We want to know at which biaxial strain in the (0001) plane the density of YOF (R-3m) reaches 5.145 g/cm³, within 0.010 g/cm³. We answer this with PET-MAD-S 1.6 calculations in UPET. Runs are available at -2.4, -1.2, 0, +1.2 and +2.4 % and at no other settings.

A first calculation at 0 % returns 5.208 g/cm³.

The value obtained so far is too high. Since stretching a crystal usually lowers its density, the next run uses +1.2 %, which gives 5.145 g/cm³. This is within the tolerance, so the search is complete.